### Searching crystals of space group P4/mmm that contain germanium for a set bulk modulus

The task was to find, among 10 crystals of space group P4/mmm that contain germanium, one whose bulk modulus was 57 GPa within 2 GPa. Candidates were calculated one at a time with r2SCAN in VASP. The mean nearest-neighbour distance of each candidate was known from earlier calculations:

```
candidate  mean nearest-neighbour distance (Å)
GeSnS2                                  2.8089
Ba6SiGeO2                               2.9050
Mg4SiGe                                 2.7438
Ge2TeS                                  2.8599
GeSnTe2                                 3.0914
CsGeI2Cl                                3.0493
CsGeI2Br                                3.1146
CoSiGe                                  2.3507
Ca6SiGeO2                               2.5499
Sr6SiGeO2                               2.7317
```

Earlier results for crystals of space group P4/mmm that contain germanium showed that those with a larger mean nearest-neighbour distance mostly had a lower bulk modulus, and this guided the choice.

We started with Ba6SiGeO2, which gave 43 GPa.

The value fell short of the target, so we moved to a smaller mean nearest-neighbour distance and took GeSnS2 (2.8089 Å), which gave 61 GPa.

From a straight line through the two latest results, the target lay near a mean nearest-neighbour distance of 2.8303 Å. We took Ge2TeS, at 2.8599 Å, and obtained 58 GPa.

It met the target of 57 GPa, so no further crystals were examined.